Search over share of Zn replaced by Cd for a target lattice parameter c in Mg2Zn3O5 (Cm)

For Mg2Zn3O5 (Cm), we vary the share of Zn replaced by Cd until the lattice parameter c matches 8.0461 Å within 0.0300 Å. All runs use LDA in CP2K 2026.2. The available settings are limited to 0, 33.3, 66.7 and 100 %.

At 66.7 %, the first calculation yields 8.2104 Å.
The value exceeds the target. To find the direction, we run a second calculation at 33.3 %, which gives 8.0536 Å.
This value is within the tolerance, which ends the search.